## Finding the thickness of a film with (100) faces at which Mg2AlAgS4 (I-42m) has a given ionisation energy

Find the thickness of a film with (100) faces for which the ionisation energy of Mg2AlAgS4 (I-42m) equals 6.521 eV, within 0.006 eV. The calculations use r2SCAN+rVV10 and run in the unnamed code. The allowed settings are 5.7, 8.5, 11.3 and 14.2 Å. We cannot run a calculation at any other setting.

Start with 5.7 Å. The calculation returns 6.348 eV. Step 2. The value from the first run is too low. That run used an end setting, so all remaining settings lie on one side of it. We take 8.5 Å next. The result is 6.499 eV. The direction was right. The step was too small. A run at 14.2 Å gives 6.521 eV. The target of 6.521 eV is reached within the tolerance. The search ends after three runs.